Locating the pressure at which ZrSnPb2O6 (P4/mmm) attains a target density

The question addressed is which pressure brings the density of ZrSnPb2O6 (P4/mmm) to 9.06 g/cm³, within 0.06 g/cm³. Answers are obtained from r2SCAN calculations carried out in VASP. Within this study, a crystal can be evaluated at 0, 4, 8 and 16 GPa only.

Starting at 0 GPa, one obtains 8.54 g/cm³.
The result up to this point is too low. Given that pressure raises the density, the setting 8 GPa is examined next. It gives 8.91 g/cm³.
Although the change was in the right direction, the target was not reached. Continuing to 16 GPa yields 9.23 g/cm³.
The search ends without a setting that satisfies the tolerance. Between the neighbouring settings 8 GPa and 16 GPa the result passes the target of 9.06 g/cm³, but neither is close enough. The best available is 8 GPa, at 8.91 g/cm³. Linear interpolation places the target at about 11.8 GPa.